# Rb2Se (antifluorite): the thickness of a film with (110) faces required for a specified electron affinity

We searched for the thickness of a film with (110) faces that brought the electron affinity of Rb2Se (antifluorite) to 1.486 eV, within 0.006 eV, using r2SCAN+D3(BJ)-ATM calculations performed with the unnamed code. The grid of settings comprised 5.7, 11.5, 17.2 and 23 Å only.

The search began at 5.7 Å, where the value was 1.193 eV. Since the result from the extreme setting used first was too low, all remaining candidates lay on one side of it. The run with 11.5 Å followed and yielded 1.413 eV. The value had moved towards the target without reaching it, so the search continued in the same direction at 23 Å, giving 1.485 eV. This lay close enough to the target of 1.486 eV, and the search stopped after three runs.